Finding a wanted density of states near the Fermi level among crystals of four elements

Target: a density of states near the Fermi level of 0.768 states/eV per atom, within 0.030 states/eV per atom. The candidates are 15 crystals of four elements. Their density of states near the Fermi level is calculated one by one with WC in ABINIT 10.8.3. The structures used here come from an earlier relaxation with PBEsol.

The mean atomic mass needs no calculation here. The known values are listed below.

```
candidate,structure,mean atomic mass (u)
Ti3TaSi3Ge,Pm,60
Li3Zr2Ir3B,R3m,88
SrSc2PbO6,P4/mmm,48
TiNbPb2O6,Pmm2,65
ScZr2InN4,Cmmm,50
YNi2B2C,I4/mmm,40
AlRuBi2O6,Fm-3m,64
TaRhWMo,F-43m,141
ScTaGeO,P-6m2,79
KTi2PC,P4mm,36
TaRuWMo,F-43m,140
LuNi2B2C,I4/mmm,54
ScTaCO,P-6m2,63
FeRuBi2O6,R3,67
Li3Hf2Ir3B,R3m,107
```

Earlier results for crystals of four elements show a trend. Those with a higher mean atomic mass mostly have a higher density of states near the Fermi level. This guides the choice. The rule applies only to crystals of four elements.

The search starts with Li3Zr2Ir3B. The result is 0.581 states/eV per atom. This lies below the target. The search moves to a higher mean atomic mass. The candidate is Li3Hf2Ir3B (107 u), and it gives 0.635 states/eV per atom. The result is below the target. So a crystal with a higher mean atomic mass comes next: TaRuWMo, at 140 u. It yields 0.769 states/eV per atom. This is the crystal sought. The search is complete.